## Transverse speed of sound of crystals that contain molybdenum: search for a target value

This section searches 10 crystals that contain molybdenum for a transverse speed of sound of 4.97 km/s, within 0.10 km/s. Calculations are done individually with UPET, using PET-MAD-S 1.6. Values of mean nearest-neighbour distance for each candidate, from earlier calculations, are listed below.

```
candidate,mean nearest-neighbour distance (Å)
TiTaMo2 (Heusler),2.7747
TiMo3 (P4/mmm),2.7269
NaMoSe3 (cubic perovskite),2.7003
TiPtMo2 (P4_2/mmc),2.5484
TiMoCN (R3m),2.1193
Ti3Mo5N8 (Pmm2),2.1283
Ta3MoC2 (P3m1),2.1664
TaWMoC2 (R3m),2.1335
TaMoC2 (R3m),2.0395
MoO3 (ReO3 type),1.8958
```

Earlier results show that transverse speeds of sound of crystals that contain molybdenum mostly fall as their mean nearest-neighbour distances rise. The choice of candidates follows this.

NaMoSe3 is calculated first and gives 1.00 km/s.

Too low. Moving to a smaller mean nearest-neighbour distance, the next run is MoO3 (mean nearest-neighbour distance 1.8958 Å), with a result of 4.99 km/s.

The result matches the target, which identifies this crystal as the one sought and ends the search.